# The density of Cu5AuSn2 (Amm2) as a function of biaxial strain in the (001) plane

We searched for the biaxial strain in the (001) plane that brings the density of Cu5AuSn2 (Amm2) to 10.703 g/cm³ within 0.006 g/cm³, calculating each setting with PBEsol in VASP. Calculations are available only at -2.25, -1.5, -0.75 and 0 %, so the answer is limited to these settings.

Starting at −1.5 %, we obtain 10.670 g/cm³. So far the result is too low. Because stretching a crystal usually lowers its density, the search continued with −2.25 % and obtained 10.705 g/cm³. This is within the tolerance, which ends the search after two runs.